# How to screen crystals of space group R-3m for a target density

In this example, the question is which of 12 crystals of space group R-3m has a density of 4.80 g/cm³, within 0.20 g/cm³. We calculate the density for one candidate at a time, using PBE in VASP.

The mean atomic mass of each candidate is already known, as listed in the table below.

```json
[
  {"candidate": "Mg7Te", "mean atomic mass (u)": 37.22},
  {"candidate": "NaLiS2", "mean atomic mass (u)": 23.51},
  {"candidate": "Cs4ErTe", "mean atomic mass (u)": 137.75},
  {"candidate": "AlAs2", "mean atomic mass (u)": 58.94},
  {"candidate": "Ag2BrCl", "mean atomic mass (u)": 82.77},
  {"candidate": "Tl2Si3", "mean atomic mass (u)": 98.60},
  {"candidate": "Al3C2", "mean atomic mass (u)": 20.99},
  {"candidate": "VS", "mean atomic mass (u)": 41.50},
  {"candidate": "Be3S2", "mean atomic mass (u)": 18.23},
  {"candidate": "Be2H3Br", "mean atomic mass (u)": 16.83},
  {"candidate": "Cr2GeN2", "mean atomic mass (u)": 40.93},
  {"candidate": "BaCd3Se4", "mean atomic mass (u)": 98.81}
]
```

Here a trend helps: among crystals of space group R-3m, a higher mean atomic mass mostly goes with a higher density, according to earlier results. This guides which candidate to try next.

We begin with BaCd3Se4. Its calculated density is 6.44 g/cm³.

The value lies above the target. A crystal with a lower mean atomic mass is therefore next: AlAs2, whose mean atomic mass is 58.94 u. It gives 4.86 g/cm³.

That value is close enough to the target of 4.80 g/cm³, and this crystal is the one the search was after. It took two runs.